### Target maximum zone-centre phonon frequency without LO shift for GaIn3 (Cmmm): search over pressure

Goal: a maximum zone-centre phonon frequency without LO shift of 131 cm⁻¹ for GaIn3 (Cmmm), within 1 cm⁻¹, by varying the pressure. All runs use PBEsol in VASP. Calculations can be run at 0, 1, 2, 3 and 4 GPa and at no other settings.

Run 1 at 2 GPa: 138 cm⁻¹. The result lies above the target, and a single run gives no direction. The run at 4 GPa gives 147 cm⁻¹.

From a straight line through the last two results, the target lies near 0.4 GPa. At 0 GPa, the closest available setting, the result is 127 cm⁻¹. A straight line through the last two runs reaches the target at about 0.8 GPa. The nearest available setting, 1 GPa, gives 133 cm⁻¹. The results for 0 GPa and 1 GPa bracket 131 cm⁻¹, and no setting lies between them. Both miss the tolerance. 1 GPa is the closer, at 133 cm⁻¹. A straight line through the two results crosses the target at about 0.7 GPa.

The table below lists all runs described above, in the order in which they were made.

```
pressure (GPa)  max. phonon at Γ, no LO shift (cm⁻¹)
2                                                138
4                                                147
0                                                127
1                                                133
```